The question is which biaxial strain in the (001) plane gives KTaO3 (cubic perovskite) a density of 6.813 g/cm³, within a tolerance of 0.020 g/cm³. Each step is a calculation with PBE, carried out in CP2K. Because runs can only be performed at -2, -1, 0, +1 and +2 %, the question comes down to choosing among these settings.

At +2 %, the opening run comes out at 6.713 g/cm³. So far the result is too low. Physics offers a guide here: stretching a crystal usually lowers its density. Following that hint, the next run uses 0 % and yields 6.936 g/cm³. A linear estimate from the last two runs points to roughly +1.1 %, so the next run uses the nearest available setting, +1 %, and yields 6.823 g/cm³. That falls inside the tolerance, which brings the search to a close.